### Adjusting biaxial strain in the (0001) plane to reach a chosen mean nearest-neighbour distance in WN (wurtzite)

This search varies the biaxial strain in the (0001) plane for WN (wurtzite). The target mean nearest-neighbour distance is 1.979 Å, within 0.001 Å. Each run is a calculation with r2SCAN in GPAW. Only the settings 0, +1, +2 and +3 % can be computed.

The search starts at 0 %. The result is 1.991 Å.

The value from the first run is too high. That run used an extreme setting, so only one direction is left. We take +2 % next. The result is 1.979 Å. The result is close enough to the target. No further run is needed.